Using MACE with MACE-MPA-0, we calculate the transverse speed of sound of 15 crystals of space group C2/m one at a time, until one reaches 4.674 km/s within 0.100 km/s.

The table below summarizes the volume per atom of each candidate, taken from earlier calculations.

```
candidate	volume per atom (Å³)
Hf3NbO8	12.657
In2SiGeO7	12.949
NiRuSi4	14.100
Al4SiO8	9.802
ScInCu2O4	13.753
Co2Cu2Ag	12.890
Y4Hf2TiSnO14	12.902
Pd4SiGe	15.161
Li3V2SbO6	10.663
HfTi5N6	9.981
Zr3Hf2N5	12.006
Ti4AlN5	9.409
Ta2VMoC4	10.500
Ti2Co3Pt2Ir	13.621
Nb3CrN4	10.522
```

The choice is guided by what earlier results show for crystals of space group C2/m. Within this group, a larger volume per atom mostly comes with a lower transverse speed of sound.

We begin with Nb3CrN4, which gives 3.349 km/s.

Since the value is too low, the next candidate should have a smaller volume per atom. We take Ti4AlN5, with 9.409 Å³, which gives 5.499 km/s.

From a linear estimate based on the last two runs, the target should lie at a volume per atom near 9.836 Å³. The closest candidate left is Al4SiO8, with 9.802 Å³. Its result is 5.584 km/s.

This result for Al4SiO8 lies further from the target, which the rule of thumb did not predict. So the volume per atom is only part of the picture, and we carry on. We are above the target, and a crystal with a larger volume per atom comes next: Ta2VMoC4, at 10.500 Å³. Its result is 4.116 km/s.

The last two results give a linear estimate. The target should lie at a volume per atom of about 10.235 Å³. Among those left, HfTi5N6 is closest at 9.981 Å³. It yields 4.643 km/s.

This is close enough to the target, so we have found the crystal in question.